Problem: at which share of Pt replaced by Ni does the lattice parameter a of TiPt8 (I4/mmm) reach 8.269 Å, to within 0.010 Å? We answer this with EAM calculations in LAMMPS 22 Jul 2025. Keep in mind that calculations are available only at 0, 4.17, 6.25 and 12.5 %, so the answer has to be one of these settings.

At 0 %, the first calculation yields 8.346 Å.

Result of the first run, at an extreme setting: too high. Settings on one side are therefore excluded, and 4.17 % is run next. It gives 8.312 Å.

A straight line through the last two runs reaches the target at about 9.4 %. The nearest available setting is 12.5 %, which gives 8.241 Å.

Drawing a straight line through the last two results, we expect the target at about 9.2 %. The nearest setting we can use is 6.25 %, and it gives 8.294 Å.

No setting meets the tolerance. The target of 8.269 Å lies between the results for 6.25 % and 12.5 %, which are neighbouring settings, but neither result is close enough. The closer of the two is 6.25 %, with 8.294 Å. A straight line between the two results reaches 8.269 Å at about 9.2 %.